The question is at which biaxial strain in the (0001) plane the band gap of Al5InN6 (P3m1) reaches 1.52 eV, within 0.02 eV. Calculations with r2SCAN in GPAW 26.7.0 answer it. Runs are available only at -3, -2, -1 and 0 %.

The first run, at 0 %, gives 1.86 eV. The starting setting was the most extreme one available. Its value exceeded the target. Settings on the far side do not exist, so the search moved the other way. With −1 %, the value is 1.76 eV. A straight line through the last two results meets the target near −3.4 %. The run at −3 % gives 1.51 eV. This value lies close enough to the target of 1.52 eV. The search is complete.